Question: at which strain along [010] under uniaxial stress does the mean nearest-neighbour distance of Zn3TeSeS (Imm2) reach 2.4258 Å, within 0.0009 Å? Calculations with PBEsol in VASP 6.6.1 answer it. Only the settings -3, -1.5, 0, +1.5 and +3 % are available for runs.

First run: +3 %, giving 2.4368 Å. The result so far is too high. As stretching a crystal usually moves its atoms apart, the search moves to 0 %, which yields 2.4310 Å.

The last two runs give a linear estimate of about -2.7 %. At -3 %, the nearest available setting, the result is 2.4191 Å. By a straight line through the last two points, the target lies at about -1.3 %. -1.5 % is nearest and gives 2.4252 Å. That is within the tolerance. The search stops here, after four runs.